At what pressure would the lattice parameter a of SiGeO4 (C2) reach 5.098 Å, within 0.030 Å? Calculations with MACE-MPA-0 in MACE were used to find out. Only a fixed set of settings was available for the simulations: 0, 3, 6 and 9 GPa.

A first calculation at 3 GPa yielded 4.838 Å. With the current value too low, the search drew on a basic fact: pressure usually shortens the lattice parameters. Following it, the next run was made at 0 GPa and gave 5.112 Å. With that, the target of 5.098 Å was met, and the search stopped. Interpolated from the runs, the setting for exactly 5.098 Å came out at about 0.15 GPa.